At which biaxial strain in the (0001) plane does the in-plane stress of InCoCu (P3m1) attain 1.848 GPa, within a tolerance of 0.300 GPa? This question is addressed by LDA calculations in VASP. In the present work, only the settings -1, -0.5, +0.5 and +1 % were accessible to calculation.

At -0.5 %, the first result is -1.731 GPa. The current value is too low. As more stretching needs more tensile stress, the appropriate next setting is +1 %, for which the calculation returned 3.327 GPa.

From a linear estimate through the last two points, the target is expected near +0.56 %. We therefore run at +0.5 %, the closest available setting, and obtain 1.687 GPa. With this result inside the tolerance, the search is complete after three runs in total.